Finding the pressure that gives HgPbS2 (R3m) the wanted mean nearest-neighbour distance

We want the pressure that brings the mean nearest-neighbour distance of HgPbS2 (R3m) to 2.742 Å, allowing 0.003 Å either way. Calculations with LDA in CP2K 2026.2 settle this. The settings we can compute are limited to 0, 1.5, 3, 4.5 and 6 GPa.

The starting point is 0 GPa, with a result of 2.760 Å. So far the result is too high. We know that pressure usually brings the atoms closer together, and that points the search toward 1.5 GPa. The run with 1.5 GPa gave 2.744 Å. With that, the result is within the tolerance and the search is done.